Among 12 crystals of space group Cm, one is to be found whose formation energy equals -2.382 eV/atom within a tolerance of 0.100 eV/atom. The candidates are calculated one after another, with PBE in VASP 6.6.1.

The search is guided by the mean atomic mass, which is known for each candidate and given in the table below.

```
candidate    mean atomic mass (u)
AlGa2PN2                       38
Al6Ga2P7N                      33
ZrMnFe                         67
GaIn5As6                       91
Ga2InP3                        58
ZrHfTi2O8                      41
IrTeSe                        133
HfTiGe2O8                      42
Y2GaBN4                        39
YSc3ZrHfO10                    41
Sc3CoBC3                       30
Fe4IrPb7                      155
```

The selection is guided by earlier results for crystals of space group Cm, in which a higher mean atomic mass mostly accompanies a higher formation energy.

1. A first calculation is made for ZrHfTi2O8, giving -3.266 eV/atom.
2. Since the result falls short of the target, the next candidate should have a higher mean atomic mass. ZrMnFe is chosen (67 u), and -0.215 eV/atom is obtained.
3. From a linear estimate based on the last two results, the target should be met at a mean atomic mass near 49 u. The closest candidate left is HfTiGe2O8, with 42 u, for which -2.417 eV/atom is obtained.

This result is within the tolerance of the target, so the search among the crystals is complete.